At which biaxial strain in the (001) plane does the in-plane stress of Na2MgZnAs2 (P-4m2) reach 0.80 GPa, within 0.20 GPa? We answer this with PBEsol calculations in Quantum ESPRESSO 7.5. The choice is limited to -2, -1, +1 and +2 %, the only settings at which runs can be made.

A first run at -2 % gives -2.03 GPa. The current value is too low. Since more stretching needs more tensile stress, we choose +1 %, and the result is 0.82 GPa. The result is within the tolerance, so no more runs are needed. The search took two runs. Between the runs, exactly 0.80 GPa would lie at about +0.98 %, by interpolation.